# Adjustment of shear strain between [0001] and [1-100] to reach a specified mean nearest-neighbour distance for BaVS3 (P6_3/mmc)

For BaVS3 (P6_3/mmc), the shear strain between [0001] and [1-100] yielding a mean nearest-neighbour distance of 2.5696 Å to within 0.0005 Å is sought. SevenNet-l3i5 calculations with SevenNet are used for this purpose. Runs could be performed at 0, +1.5, +3 and +4.5 % only.

A value of 2.5791 Å results from the initial calculation at 0 %.

The value from the first run at an extreme setting was found to be too high, which left settings on one side only. +1.5 % was taken next and gave 2.5787 Å.

The direction is confirmed but the distance is too short, so the next run is placed at +4.5 %. It results in 2.5697 Å.

The result falls within the tolerance, and the search was terminated at this point.